For TaSiC2 (P6_3mc), we look for the pressure at which the volume per atom equals 11.955 Å³ within a tolerance of 0.030 Å³. The answer is found by running PBE calculations in GPAW 26.7.0 at several settings. Calculations in this data set can be run only at 0, 3, 6, 9 and 12 GPa, and no intermediate settings are available.

Starting at 0 GPa, the value obtained is 12.450 Å³. The result up to here was too high. Given that pressure lowers the volume per atom, the appropriate next setting was 6 GPa, and it gave 12.099 Å³. A straight line through the last two runs reaches the target at about 8.5 GPa. The nearest available setting is 9 GPa, and the run there gives 11.941 Å³. As this lies within the tolerance of the target, the search ended at this point.